Among 14 point defects in crystals that contain gallium, we searched for one with a defect formation energy of 1.750 eV to within 0.200 eV. Each candidate was calculated in turn with r2SCAN as implemented in the unnamed code.

For each candidate, the maximum shift of a host atom has been calculated previously. The values are collected below.

| candidate | crystal structure | defect | max. shift of a host atom (Å) |
|---|---|---|---|
| Al2Ga2GeO8 | C2/m | Ge interstitial, cell of 27 atoms | 1.868 |
| Lu3GaO6 | R-3 | O vacancy (site 1 of 2), cell of 39 atoms | 0.605 |
| TaGa2SbO8 | Cmmm | O vacancy (next to 1 Ga, 1 Sb and 1 Ta), cell of 23 atoms | 0.446 |
| Al5GaAs2P4 | P3m1 | Ga-on-P antisite (site 1 of 4), cell of 36 atoms | 0.109 |
| BaGa6Ir | P4/mmm | Ga vacancy (next to 5 Ga), cell of 31 atoms | 0.084 |
| AlGaBi2 | P3m1 | Al interstitial, cell of 37 atoms | 0.087 |
| SrGa2Au2 | P4/nmm | C interstitial, cell of 31 atoms | 0.462 |
| Ga3PO7 | R3m | O vacancy (3-fold site), cell of 32 atoms | 0.693 |
| LuGaIn2O6 | R3 | Lu interstitial, cell of 41 atoms | 0.720 |
| GaCuSeS | Cc | S vacancy, +0.75% biaxial strain in the (001) plane, cell of 31 atoms | 0.679 |
| Al2GaInN4 | I-4 | In-on-Ga antisite, cell of 40 atoms | 0.160 |
| Ga4In2Sb3P3 | Pmm2 | O interstitial, cell of 25 atoms | 0.410 |
| ZnAlGaSe4 | I-4 | Ga-on-Al antisite, cell of 35 atoms | 0.027 |
| CaGa4O7 | C2/c | O vacancy (site 3 of 4), cell of 23 atoms | 0.287 |

The search is guided by a trend seen in earlier results for point defects in crystals that contain gallium. In these, a larger maximum shift of a host atom is mostly accompanied by a higher defect formation energy.

For the first candidate, the O interstitial in Ga4In2Sb3P3, the defect formation energy came out as -1.802 eV. The last result fell short of the target. We therefore moved to a larger maximum shift of a host atom and calculated the Lu interstitial in LuGaIn2O6 (0.720 Å), obtaining 1.841 eV. It is therefore the crystal that was looked for. The search required two runs.